One candidate at a time, PET-MAD-S 1.6 calculations in UPET give the maximum zone-centre phonon frequency without LO shift of 15 crystals that contain titanium, until one reaches 636.19 cm⁻¹ within 10.00 cm⁻¹. The mean atomic mass of each candidate is already known and listed below.

```
candidate	structure	mean atomic mass (u)
TiWO5	Pmn2_1	45
TiNb2C3	P-3m1	45
ZrTiV2Si4	Pmmm	44
SrTi2PbS6	P4/mmm	58
Hf2TiTaN2	Amm2	102
Ti4InSbC2	P-6m2	57
CsTiTlBr6	P3m1	96
ZrTiO4	P-4m2	34
TiNbV2Si4	Pmm2	44
CsTiTlCl6	P3m1	66
TiTaSi3Ge	C2	64
Ti4NbN5	R-3m	35
Ti3SiB2	P6_3/mmc	32
Ti2VCN2	P3m1	31
HfTiNbN3	Imm2	60
```

Earlier results for crystals that contain titanium show that those with a higher mean atomic mass mostly have a lower maximum zone-centre phonon frequency without LO shift. This guides the choice among the candidates.

Starting with Ti3SiB2, we obtain a maximum zone-centre phonon frequency without LO shift of 602.74 cm⁻¹.

The result is below the target. We turn to Ti2VCN2, whose mean atomic mass is lower at 31 u, and obtain 637.51 cm⁻¹.

With a value this close to the target of 636.19 cm⁻¹, this crystal is the answer, found after two runs.